We look for the biaxial strain in the (001) plane at which CoNiAu2Sn4 (C2/m) has a density of 10.73 g/cm³. A deviation of up to 0.02 g/cm³ is accepted. Each run is a WC calculation with SIESTA. Runs can be done at -4.5, -3, -1.5 and 0 % and nowhere else. Any answer has to come from one of these settings.

Starting point: 0 %. This gives 10.57 g/cm³. The search stands at a value that is too low. It is known that stretching a crystal usually lowers its density. Following that, the next setting is −3 %. It gives 10.79 g/cm³. The last two runs suggest, by a straight line, a setting of about −2.2 %. The closest we can use is −1.5 %. It gives 10.69 g/cm³. None of the available settings hits the target of 10.73 g/cm³. It sits between the results for the adjacent settings −3 % and −1.5 %. Both are outside the tolerance. Of the two, −1.5 % is closer, with 10.69 g/cm³. Linear interpolation reaches the target at about −2.1 %.